For SrAgOF (P4/nmm), the pressure that gives a volume per atom of 14.9 Å³, within 0.1 Å³, is sought with WC calculations in SIESTA. The search is limited to runs at 0, 2, 4 and 8 GPa.

At 0 GPa, the result is 15.2 Å³.

Because pressure lowers the volume per atom, a value that is too high points to 2 GPa. That setting gives 14.9 Å³.

That meets the target of 14.9 Å³ within tolerance. The search stops here, after two runs.